**Setting the density of states near the Fermi level of TiAl2Cu (Imm2) through the thickness of a film with (100) faces**

For TiAl2Cu (Imm2), the aim is to find the thickness of a film with (100) faces at which the density of states near the Fermi level becomes 1.147 states/eV per atom, within 0.020 states/eV per atom. This was done with PBE, using Quantum ESPRESSO 7.5. I should say that runs are possible at 4.1, 5.5, 6.8 and 8.2 Å and at nothing in between.

At 6.8 Å, the first calculation gave 0.975 states/eV per atom. That is too low, and from one run alone it isn't clear which way to go, so the second run was at 8.2 Å. It gave 0.881 states/eV per atom. The result moved away from the target, so I went to the other side, to 5.5 Å, which gave 1.135 states/eV per atom. This result is close enough to 1.147 states/eV per atom, so no further runs are needed. The search took three runs in total.